## Locating the biaxial strain in the (001) plane that yields the required mean nearest-neighbour distance in AlB2N3 (I-4m2)

At which biaxial strain in the (001) plane does the mean nearest-neighbour distance of AlB2N3 (I-4m2) come to 1.652 Å, within 0.001 Å? Calculations with PBEsol, run in Quantum ESPRESSO, are used to find out. Calculations are available only at -1.6, -0.8, 0, +0.8 and +1.6 %.

The first run, at -1.6 %, gives 1.632 Å. At this stage the result is too low. It is known that stretching a crystal usually moves its atoms apart, so the search moved to -0.8 %, which gave 1.639 Å. The last two runs, joined by a straight line, reach the target at approximately +0.69 %. The next run is therefore at +0.8 %, which gives 1.652 Å. This meets the target within the tolerance, so the search is complete after three runs.